### Tuning the effective electron mass of RbTaO3 (C2/m) by strain along [010] under uniaxial stress

Question: at which strain along [010] under uniaxial stress does the effective electron mass of RbTaO3 (C2/m) reach 2.79 mₑ, within 0.01 mₑ? The answer is obtained from PBEsol calculations in CP2K. Calculations are available only at 0, +1.2, +2.4 and +3.6 %.

An initial calculation at +3.6 % gives 2.65 mₑ. Run 1 was placed at a boundary setting and returned a value below the target. All remaining candidates lie on one side of it. The next run, at +2.4 %, returned 2.66 mₑ. The value moved toward the target without reaching it, so the setting is taken further, to 0 %. Result: 2.79 mₑ. This is within the tolerance of the target, and the search ends.

All runs described above are listed below in the order in which they were carried out.

```
strain (%)  electron mass (mₑ)
3.6                       2.65
2.4                       2.66
0                         2.79
```